To find the biaxial strain in the (010) plane at which RuWO5 (Amm2) attains a volume per atom of 13.24 Å³, within 0.02 Å³, we performed a series of PBEsol calculations with VASP. Since runs are possible only at 0, +0.75, +1.5 and +2.25 %, the answer is restricted to these values.

At 0 %, the initial run gives 12.80 Å³.

It is known that stretching a crystal usually gives it more volume. As the current result was too low, this pointed to +0.75 % as the next setting, and the run there gave 12.95 Å³.

Drawing a straight line through the last two points suggests that the target is reached at roughly +2.20 %. At the nearest available setting, +2.25 %, the calculation yields 13.24 Å³.

This is close enough to the target of 13.24 Å³ to fall within the tolerance, which ended the search.

A complete record of the runs discussed above is given in the table that follows, in the order of their execution.

```
strain (%)  volume per atom (Å³)
0                          12.80
0.75                       12.95
2.25                       13.24
```